This search covers 10 crystals of space group P4/mmm. The goal is a mean nearest-neighbour distance of 2.077 Å within 0.040 Å, and we calculate candidates one at a time using GFN1-xTB in tblite. We already have the mean atomic mass for all candidates, as listed below.

| candidate | mean atomic mass (u) |
|---|---|
| HfTiV2C2N2 | 48 |
| GeSiC2 | 31 |
| Pb2TeSe | 155 |
| Ag2IBr | 106 |
| CoRu7 | 96 |
| HfTi3N4 | 47 |
| CuI2 | 106 |
| GaAlAs2 | 62 |
| Cu4BrCl3 | 55 |
| V2CN | 32 |

To pick the next candidate, it helps that in earlier results for crystals of space group P4/mmm, those with a higher mean atomic mass mostly had a larger mean nearest-neighbour distance. Our first calculation is for CoRu7 and gives 2.655 Å. The result is too high, so the next mean atomic mass should be lower. V2CN has 32 u. It gives 2.039 Å. The calculation for V2CN gives 2.039 Å and meets the target. The search took two runs.